Which of 12 crystals that contain germanium has a minimum direct gap of 5.872 eV, within 0.200 eV? The minimum direct gap is calculated for one candidate at a time, with HSE06 in VASP. For each candidate, the known mean atomic mass is shown in the table.

```
candidate	mean atomic mass (u)
ZrGeO4 (I4_1/a)	37.98
BaGeF6 (R-3m)	40.49
HfGeO3 (cubic perovskite)	59.82
MgBe3Ge4P8 (C2)	36.85
Sr6GeO8 (Fm-3m)	48.42
In4GeSb2Te (I-42m)	112.88
Ca6GeO8 (Fm-3m)	29.41
CdCu2GeSe4 (I-4)	78.50
Ba2ZrGeO6 (Fm-3m)	53.45
Li8GeSnO8 (Amm2)	20.83
Ba6GeO8 (Fm-3m)	68.31
ZnGeS3 (R-3)	46.84
```

Earlier results for crystals that contain germanium show a trend. Those with a higher mean atomic mass mostly have a smaller minimum direct gap. We use this to guide the choice. For BaGeF6, the first candidate, the calculated minimum direct gap is 8.509 eV. The value exceeds the target. Ba6GeO8, whose mean atomic mass is higher at 68.31 u, is calculated next. It gives 2.169 eV. A straight line through the last two points suggests a mean atomic mass of about 52.06 u. The candidate left that comes nearest is Ba2ZrGeO6, with 53.45 u. It gives 5.745 eV. This is the crystal we were looking for. No more candidates are needed.